### Finding the biaxial strain in the (0001) plane that gives AlGaIn2O6 (R3) a chosen band gap

For AlGaIn2O6 (R3), the task is to find the biaxial strain in the (0001) plane at which the band gap equals 2.111 eV to within 0.020 eV. The runs below are PW91 calculations done in GPAW 26.7.0. The crystal structures were relaxed beforehand with PBEsol, a different method from the one used for these calculations. The runs can only be made at the following settings: 0, +1, +2 and +3 %.

A first calculation at +2 % yields 1.925 eV.

The value is below the target. With only one run, the direction is not yet known, so we try 0 % next, which gives 2.180 eV.

The last two runs define a straight line, which crosses the target at about +0.5 %. At +1 %, the nearest available setting, the result is 2.063 eV.

Since 0 % and +1 % are neighbours and their results bracket 2.111 eV without either being close enough, no setting satisfies the tolerance. We report +1 % as the closest, with 2.063 eV, and note that linear interpolation gives about +0.6 % for the target.